The task was to find the pressure that brought the lattice parameter a of ZrHfV2Si4 (Pmm2) to 3.525 Å, within 0.002 Å. Each run was an r2SCAN calculation done in VASP 6.6.1. We could only run calculations at 0, 2.5, 5 and 10 GPa, so we limited the search to these settings.

Our first run was at 0 GPa. It gave 3.550 Å. At this point the value was too high. We knew that pressure usually shortens the lattice parameters, so we chose 2.5 GPa as the next setting, on the side that this pointed to. It gave 3.536 Å. The last two runs defined a straight line, which met the target at about 4.5 GPa. We chose 5 GPa as the nearest setting, and it gave 3.525 Å. This was within the tolerance, so the search stopped here.